Calculations with SevenNet-0, run in SevenNet, were set up to find the share of Co replaced by Ti at which the volume per atom of NaCoO2 (R-3m) reached 9.602 Å³, give or take 0.060 Å³. Only a fixed set of settings was available for the simulations: 0, 33.3, 66.7 and 100 %.

At 100 %, the starting point, the result was 10.878 Å³. An extreme setting opened the search and produced a value above the target. The next step therefore went the only way left, to 33.3 %, where the result was 10.799 Å³. That step went the right way but not far enough, so the next run was at 0 %, further on. It gave 9.587 Å³. That was close enough to 9.602 Å³, and the search ended after three runs.